The question was at which biaxial strain in the (0001) plane the density of Na5BrCl4 (R-3m) came to 2.668 g/cm³, within 0.007 g/cm³. This was answered by LDA calculations in CP2K 2026.2. We could run the calculations at -2.4, -1.2, 0, +1.2 and +2.4 %, and at no other settings.

The first run, at 0 %, gave 2.600 g/cm³.

Result too low. Because stretching a crystal usually lowers its density, the search moved to -1.2 %, which returned 2.634 g/cm³.

From a straight line through the last two points, the target lay at about -2.4 %. At -2.4 %, the nearest available setting, the result was 2.671 g/cm³.

This result was close enough to the target of 2.668 g/cm³, within the tolerance, and the search was finished.